I looked for the biaxial strain in the (001) plane at which the volume per atom of ScGaIn2N4 (Cm) comes to 13.94 Å³, within 0.01 Å³, using PBEsol in VASP. We can only run the calculations at -1.5, -1, -0.5 and 0 %.

Run one, at 0 %: 14.09 Å³. The value so far is too high. Since stretching a crystal usually gives it more volume, the next run was -1 %, which gave 13.94 Å³. That is close enough to 13.94 Å³, so no further runs are needed.